For MgS (rock salt), the biaxial strain in the plane normal to [111] is sought that yields a pressure of -1.37 GPa, with a tolerance of 0.20 GPa. Answers are obtained from LDA calculations carried out with the unnamed plane-wave code. The available runs are restricted to settings of -2.5, -2.08, -1.25, -0.83, -0.42, +0.42, +0.83, +1.25, +2.08 and +2.5 %.

At -2.5 %, the first result is 3.26 GPa. The value obtained so far is too high. Since stretching a crystal lowers the pressure in it, the next run used -0.83 %, which gave 1.02 GPa. A straight line through the last two runs reaches the target at approximately +0.95 %. The nearest available setting, +0.83 %, gives -0.96 GPa. A linear estimate based on the last two runs places the target near +1.17 %. The closest available setting is +1.25 %, which yields -1.42 GPa. This value lies within the tolerance, and the search therefore ends after four runs.